The target is a band gap of 2.012 eV, within 0.100 eV, among 11 crystals that contain gallium. Each candidate is calculated in turn with PBE, using GPAW 26.7.0. The crystal structures had been relaxed with PBEsol before these calculations. For every candidate the mean atomic mass is already available:

| candidate | mean atomic mass (u) |
|---|---|
| HfGa2Co2 (I4/mmm) | 87.16 |
| AlGa2SbAs2 (C2) | 73.01 |
| ScGaO3 (P6_3/mmc) | 32.54 |
| ScGaO3 (R-3) | 32.54 |
| GaIn3Se4 (I-42m) | 91.26 |
| Ga2InN3 (C222_1) | 49.38 |
| Ga4Sb3As (P-43m) | 89.89 |
| GaP (R-3m) | 50.35 |
| GaSbAs2 (Cm) | 85.33 |
| NbGa2Ni9 (P4/mmm) | 63.38 |
| ZnAlGaO4 (R3m) | 32.30 |

Earlier results for crystals that contain gallium show that those with a higher mean atomic mass mostly have a smaller band gap. This guides the choice among the candidates.

For NbGa2Ni9, the first candidate, the calculation gives 0.000 eV. With the result too low, ZnAlGaO4 is chosen for its lower mean atomic mass of 32.30 u. It returns 1.969 eV. With this result, the crystal sought has been found, and the search stops after two runs.